This brief records a search for the biaxial strain in the (001) plane that brings the minimum direct gap of Mg4ZrN4 (P-43m) to 2.74 eV, to within 0.01 eV, using PBE as implemented in VASP. The runs were restricted to 0, +0.5, +1 and +1.5 %, and no other settings can be evaluated.

The search begins at +1 %, which gives 2.69 eV. The first value lies below the target. To determine which way to proceed, a second calculation is made at +0.5 %, giving 2.74 eV. The value is sufficiently close to the target of 2.74 eV, and the search is complete after two runs.